The question addressed is which of 13 crystals of space group P-6m2 has a shear modulus of 26 GPa, within 1 GPa. The shear modulus is calculated one candidate at a time with EAM in LAMMPS.

For each candidate, the mean nearest-neighbour distance has been determined in earlier calculations. These values are collected in the table below.

\begin{tabular}{lr}
\hline
candidate & mean nearest-neighbour distance (Å) \\
\hline
CoAg3 & 2.72 \\
Co3Ag & 2.52 \\
Au2PdPt & 2.81 \\
CoCu2Ag & 2.57 \\
Co2NiPd & 2.51 \\
Al7Ag & 2.83 \\
CoNi2Pd & 2.52 \\
Co3Cu & 2.50 \\
NiAg3 & 2.74 \\
Fe3Pd & 2.57 \\
Ni2Pd & 2.55 \\
Ni5Pd & 2.51 \\
Co2CuAg & 2.56 \\
\hline
\end{tabular}

Earlier results for crystals of space group P-6m2 show that those with a larger mean nearest-neighbour distance mostly have a lower shear modulus. This trend is used to guide the choice of candidates.

A first calculation was made for Co3Ag, giving 51 GPa. Since the result was too high, Au2PdPt was chosen next for its larger mean nearest-neighbour distance of 2.81 Å. A value of 37 GPa was obtained. The last result lies above the target, which points to a crystal with a larger mean nearest-neighbour distance. Al7Ag, at 2.83 Å, produces 26 GPa. With this result, the crystal sought is identified, and the search is stopped.